Search over biaxial strain in the (001) plane for a target basal-plane product of resistivity and mean free path in Zr2Ag (I4/mmm)

At which biaxial strain in the (001) plane does the basal-plane product of resistivity and mean free path of Zr2Ag (I4/mmm) come to 14.3 ×10⁻¹⁶ Ω m², within 0.1 ×10⁻¹⁶ Ω m²? The question was answered with PBEsol calculations carried out in Quantum ESPRESSO. Runs are available at -0.75, 0, +0.75 and +1.5 % and at no other settings, which means the setting in question can only be one of these.

The first run, at 0 %, gives 15.1 ×10⁻¹⁶ Ω m². Being too high, this value calls for a second run to settle the direction, made at +1.5 % and giving 16.8 ×10⁻¹⁶ Ω m².

From a straight line through the last two runs, the target should be reached at about -0.71 %. The next run is therefore made at -0.75 %, the nearest setting available, and gives 14.3 ×10⁻¹⁶ Ω m². This lies within the tolerance, so the search ends here after three runs.

For reference, the runs discussed so far are listed below in chronological order.

```json
[
  {"strain (%)": 0, "basal-plane product of resistivity and mean free path (×10⁻¹⁶ Ω m²)": 15.1},
  {"strain (%)": 1.5, "basal-plane product of resistivity and mean free path (×10⁻¹⁶ Ω m²)": 16.8},
  {"strain (%)": -0.75, "basal-plane product of resistivity and mean free path (×10⁻¹⁶ Ω m²)": 14.3}
]
```